Goal for CuScO2 (P6_3/mmc): find the biaxial strain in the (0001) plane that gives a static permittivity of 13.4, to within 0.1. Runs are done in VASP 6.6.1 at the PBE level. Calculations are limited to -1.6, -0.8, 0, +0.8 and +1.6 %.

First run at 0 %: 14.1. Since the value is too high and the trend is unknown, a test run follows at +1.6 %: 15.2.

A straight line through the last two runs reaches the target at about -1.02 %. The nearest available setting is -0.8 %, which gives 13.7. Straight-line estimate: -1.28 %. The run at -1.6 %, nearest to it, yields 13.4. Close enough to 13.4. Stopped after four runs.

Below are the runs, in the order they were done.

| strain (%) | static relative permittivity |
|---|---|
| 0 | 14.1 |
| 1.6 | 15.2 |
| -0.8 | 13.7 |
| -1.6 | 13.4 |